Searching crystals that contain germanium for a wanted minimum direct gap

I looked for a minimum direct gap of 2.62 eV, within 0.10 eV, among 11 crystals that contain germanium. Each candidate was calculated in turn, using r2SCAN in GPAW 26.7.0.

Each candidate's mean atomic mass was already available:

```
candidate          mean atomic mass (u)
HfGe3O8 (Cmmm)                    43.70
GePb3Se4 (P4/mmm)                126.26
Hf3GeO8 (Pmmm)                    61.34
Ge3Te2Se (C2/m)                   92.01
TiGeN2O (Cc)                      32.90
Ge3Sn2Se4S (Cm)                   80.33
Si5Ge3 (Cmm2)                     44.79
NaGeI3 (R3m)                      95.26
Zr2GeO6 (I4/mmm)                  39.01
SiGe3O8 (P2)                      31.16
GeSn3Se4 (R3m)                    93.08
```

The choice follows a trend seen for crystals that contain germanium: where the mean atomic mass is higher, the minimum direct gap is mostly smaller.

Si5Ge3 came first, with a result of 0.61 eV. Too low. Next was SiGe3O8, with a lower mean atomic mass of 31.16 u. The result was 3.34 eV. A straight line through the last two results puts the target at a mean atomic mass of about 34.75 u. Of those left, TiGeN2O comes nearest, at 32.90 u. It gave 3.06 eV. The result was above the target. So I went to a higher mean atomic mass and chose HfGe3O8 (43.70 u). That gave 2.57 eV. That matches 2.62 eV within the tolerance. This is the one. It took four runs.